## A target volume per atom for MgZn2CdTe4 (Cm) and the biaxial strain in the (001) plane that yields it

The task is to find the biaxial strain in the (001) plane at which MgZn2CdTe4 (Cm) has a volume per atom of 29.753 Å³. A deviation of 0.040 Å³ is allowed. Each run uses LDA in CP2K. The calculations can be done only at -1.5, -0.75, 0, +0.75 and +1.5 %.

We begin with 0 %. This gives 30.181 Å³. The result so far is too high. We know that stretching a crystal usually gives it more volume. So the next run uses -1.5 %. It gives 29.733 Å³. The value lies within the tolerance. We stop after two runs.